## Which of the crystals of space group I2_12_12_1 reaches the wanted effective hole mass

The aim is to find, among 8 crystals of space group I2_12_12_1, a crystal whose effective hole mass is 1.86 mₑ to within 0.07 mₑ. The effective hole mass was computed with LDA in CP2K 2026.2, one candidate at a time. From earlier calculations, the band gap of each candidate is known. We list these values here.

```
candidate  band gap (eV)
PNO                  5.1
AsNO                 2.7
MgSiAsP              1.3
AlGaSbAs             0.7
GaAgSeS              0.5
MgSnAsP              1.0
MgGeAsP              1.2
MgPbAsP              0.3
```

Among crystals of space group I2_12_12_1, a larger band gap mostly goes with a larger effective hole mass, according to earlier results. This guides which candidate to try next.

1. The first candidate is MgSnAsP, whose effective hole mass comes out as 0.20 mₑ.
2. The result falls short of the target, which points to a crystal with a larger band gap. For AsNO, with 2.7 eV, the value is 1.85 mₑ.

That matches the target of 1.86 mₑ, so this is the crystal sought, found after two runs.